At which biaxial strain in the (0001) plane does the volume per atom of MoTeSe (P-6m2) reach 23.12 Å³ within 0.04 Å³? Determined by calculations with rev-vdW-DF2 in VASP 6.6.1. Only the settings 0, +0.75, +1.5 and +2.25 % are available for runs.

The first run, at +2.25 %, gives 23.63 Å³.

+1.5 % comes next, because the value is too high and stretching a crystal usually gives it more volume. It yields 23.37 Å³.

The last two runs, joined by a straight line, put the target near +0.78 %. At +0.75 %, the closest setting available: 23.11 Å³.

The search is complete after three runs, as this result lies within tolerance.